Search over biaxial strain in the (001) plane for a set minimum direct gap in BAs (zinc blende)

Aim: find the biaxial strain in the (001) plane at which BAs (zinc blende) has a minimum direct gap of 4.016 eV, within 0.008 eV. The runs use HSE06@PBE in GPAW. These runs used structures relaxed previously with PBE. The set-up allows -2.4, -1.6, -0.8 and 0 % only, so any answer has to come from one of these.

A first calculation at 0 % comes out at 4.062 eV. Value too high on the first run, at the limit of the range. With only one side left to try, −0.8 % is the obvious next step. It returns 4.012 eV. This meets the target of 4.016 eV to within the tolerance, and the search ends. Between the runs, an interpolation puts the exact value of 4.016 eV at about −0.736 %.